# Target effective electron mass among crystals of three elements

Target: an effective electron mass of 0.465 mₑ, within 0.010 mₑ, among 9 crystals of three elements. Each candidate is calculated in turn with PBE in FLEUR.

Earlier calculations provide the minimum direct gaps below for the candidates.

```
candidate             minimum direct gap (eV)
CdRh2O4 (spinel)                          0.8
LiZnP (half-Heusler)                      1.5
ZnPbS2 (P3m1)                             1.7
NbAu3Se4 (P-43m)                          1.0
ZnBe3O4 (Amm2)                            3.6
MgGeN2 (R-3m)                             2.7
LiPSe2 (Cm)                               0.3
Mg4SnN4 (P-43m)                           0.7
LiBiTe2 (R-3m)                            1.1
```

In crystals of three elements, earlier results link a larger minimum direct gap mostly to a larger effective electron mass. This trend guides which candidate comes next.

The effective electron mass of LiBiTe2, the first candidate, comes out as 0.155 mₑ. This is too low, so a crystal with a larger minimum direct gap is next: MgGeN2, at 2.7 eV. It gives 0.393 mₑ. The value is below the target. A candidate with a larger minimum direct gap, ZnBe3O4 at 3.6 eV, gives 0.465 mₑ. This is within tolerance of the target, 0.465 mₑ, so this crystal is the one sought. The search took three runs.